Density across crystals of space group P-4m2: a screening study

This search covers 11 crystals of space group P-4m2, and the aim is a density of 3.74 g/cm³ within 0.09 g/cm³. Candidates are calculated one by one with MS2 in VASP. The table below lists the mean atomic mass, already known, for each candidate.

```
candidate,mean atomic mass (u)
CdPbS2,95.9
AlInP2,50.9
HgSnSe2,119.3
Hf3NbO8,63.0
Zn2SeS,60.4
GaInP2,61.6
CdZnS2,60.5
GaBP2,35.6
GaInAs2,83.6
Ga2SbP,73.0
MgHgSe2,95.7
```

Guiding the choice is a trend seen in earlier results for crystals of space group P-4m2, where a higher mean atomic mass mostly goes with a higher density.

The first candidate is GaInP2, with a density of 4.50 g/cm³.

With the result too high, AlInP2 is chosen for its lower mean atomic mass of 50.9 u. It yields 3.70 g/cm³.

That value lies close enough to 3.74 g/cm³, and this crystal ends the search after two runs.